What biaxial strain in the (10-10) plane brings the volume per atom of CdZnS2 (R3m) to 21.489 Å³? We accept anything within 0.020 Å³ and find it with PBEsol calculations in GPAW. The settings we can run are -1.5, -1, -0.5 and 0 %, and those are the only ones available to us.

We begin at -1 %, which gives 21.606 Å³.

The result is too high. It helps to recall that stretching a crystal usually gives it more volume. Following that, we try -1.5 %, which gives 21.499 Å³. This is close enough to 21.489 Å³, and we can stop after two runs.